Task: find which of 11 crystals that contain tellurium had a Grüneisen parameter of 1.200, within 0.060. The Grüneisen parameter was calculated with PBEsol in VASP, one candidate at a time.

Earlier calculations had given the shear modulus for every candidate. These values are listed below.

| candidate | shear modulus (GPa) |
|---|---|
| Be3CdTe4 (P-43m) | 28.1 |
| Sn3PbTe4 (Pm-3m) | 30.0 |
| Pd2PtTe6 (R-3) | 33.3 |
| Zn2TeS (P-4m2) | 27.9 |
| SnPbTe2 (P4/mmm) | 29.1 |
| ZnCd3Te4 (P-4m2) | 16.1 |
| MgTe2 (Pa-3) | 23.4 |
| ZnIn2Te4 (I-4) | 16.6 |
| ZnBeTeSe (R3m) | 34.1 |
| Pb3Te2S (P-3m1) | 28.1 |
| CdHgTeSe (P3m1) | 13.4 |

Earlier results for crystals that contain tellurium showed that those with a higher shear modulus mostly had a larger Grüneisen parameter. This guided the choice of candidates. A first calculation on Pd2PtTe6 gave a Grüneisen parameter of 1.284. To bring the value down toward the target, a lower shear modulus was tried: SnPbTe2, at 29.1 GPa, which gave 2.418. The result for SnPbTe2 moved away from the target, against the rule of thumb, so the shear modulus was not all that counted. The search went on. Since the value was too high, the next candidate needed a lower shear modulus. ZnIn2Te4, at 16.6 GPa, was run and gave 0.649. Below target, so the search went to MgTe2, whose shear modulus of 23.4 GPa is higher. Result: 1.206. Its result lay within the tolerance, so this was the crystal looked for. The search ended after four runs.